## Adjusting the pressure to reach a target volume per atom in SiGeO4 (C2)

The question was at which pressure the volume per atom of SiGeO4 (C2) comes to 13.5 Å³, within 0.2 Å³. I answered it by calculations with MACE-MPA-0 in MACE. Please keep in mind that the runs are restricted to 0, 3, 6, 9 and 12 GPa.

The first run, at 3 GPa, gave 14.7 Å³.

It is known that pressure lowers the volume per atom. As the value was too high, the next run used 9 GPa, and the result was 12.8 Å³.

A linear estimate from the last two runs places the target at about 6.8 GPa. I ran the nearest available setting, 6 GPa, and obtained 13.6 Å³.

With this result the target is met within the tolerance, after three runs.